A search was undertaken among 9 crystals that contain germanium for a formation energy of -0.39 eV/atom, within 0.08 eV/atom. Candidates are treated individually, with LDA in GPAW 26.7.0. Earlier calculations provide the volume per atom for every candidate, as set out in the following table.

| candidate | structure | volume per atom (Å³) |
|---|---|---|
| Ga4GeSb2Se | I-42m | 25.4 |
| SiGe2SnO8 | Cmm2 | 9.4 |
| HfSiGe2O8 | Cmm2 | 9.6 |
| Ga2Ge2Se5 | P-3m1 | 20.7 |
| Ge5Te4S | Cm | 24.0 |
| Si7GeC8 | F-43m | 10.4 |
| CoGe | P2_13 | 11.6 |
| W3Si4Ge2 | C2/m | 13.6 |
| Co2SiGe | P2_1 | 11.0 |

Earlier results for crystals that contain germanium show that those with a larger volume per atom mostly have a higher formation energy, and this guides the choice of candidates. The search started from W3Si4Ge2, for which the calculated formation energy is -0.28 eV/atom. As the value is too high, the search moved to a smaller volume per atom, taking CoGe (11.6 Å³). The outcome was -0.34 eV/atom. As this agrees with the target of -0.39 eV/atom, the crystal in question is the one sought, found after two runs.